Finding the biaxial strain in the (100) plane that gives ZrGePb2O6 (Amm2) a chosen volume per atom

We look for the biaxial strain in the (100) plane at which ZrGePb2O6 (Amm2) has a volume per atom of 13.75 Å³, within 0.04 Å³, using PBE in the unnamed code. Keep in mind that runs can be done only at -3.6, -2.4, -1.2 and 0 %.

We start at 0 % and obtain 14.27 Å³. The value so far is too high. Since stretching a crystal usually gives it more volume, the next run uses −1.2 %, which gives 14.05 Å³. From the last two runs, a linear estimate places the target at about −2.8 %. At −2.4 %, the nearest available setting, we obtain 13.84 Å³. The last step went the right way but not far enough, so we go further, to −3.6 %. It gives 13.63 Å³. The search stops without a setting that hits 13.75 Å³ within the tolerance. The results for the neighbouring settings −3.6 % and −2.4 % bracket the target, and −2.4 % is the closer of the two, at 13.84 Å³. A linear estimate places the target at roughly −2.9 %.

For reference, here are all the runs in the order they were carried out.

| strain (%) | volume per atom (Å³) |
|---|---|
| 0 | 14.27 |
| −1.2 | 14.05 |
| −2.4 | 13.84 |
| −3.6 | 13.63 |